I looked for the share of Ag replaced by Pd at which the longitudinal speed of sound of Ag (fcc) hits 3.819 km/s (tolerance 0.050 km/s), using EAM in LAMMPS. Runs are only available at 0, 25, 50, 75 and 100 %.

Starting at 75 %: 4.427 km/s. That is too high, and one run doesn't tell which way to go, so I tried 100 %: 4.659 km/s. A straight line through the last two runs reaches the target at about 9 %. The nearest available setting is 0 %, which gives 3.707 km/s. 0 % and 75 % bracket the target, so 50 % is next. It gives 4.181 km/s. Since the target falls between 0 % and 50 %, I tried 25 % in between and got 3.837 km/s. That meets the target of 3.819 km/s within the tolerance, so no further runs are needed.